## Screening sheets that contain silicon by minimum direct gap

The aim is to find, among 11 sheets that contain silicon, one with a minimum direct gap of 1.104 eV ± 0.050 eV. Candidates are calculated one by one with PBE in VASP 6.6.1.

Earlier calculations provide the mean nearest-neighbour distance for all candidates. They are listed here.

```
candidate      mean nearest-neighbour distance (Å)
SiPS3                                       2.1273
Hg6Si2O7                                    1.8331
Mg2SiSe6S                                   2.4068
BeSiSeC                                     1.9494
Si2Pb2TeSe3S4                               2.3898
SiSe2                                       2.4844
SiPbAs2                                     2.4812
Si4Ge2As3P3                                 2.3434
Si4Pb2As3P3                                 2.3903
SiSeS                                       2.3878
Si4Sn2As3P3                                 2.3785
```

For sheets that contain silicon, a larger mean nearest-neighbour distance mostly goes with a smaller minimum direct gap. The choice of candidate follows this.

The first candidate is SiSeS. Its minimum direct gap comes out at 1.403 eV. To bring the value down, a crystal with a larger mean nearest-neighbour distance is chosen. This is SiSe2 (2.4844 Å), which gives 1.081 eV. This meets the target of 1.104 eV. The search ends here.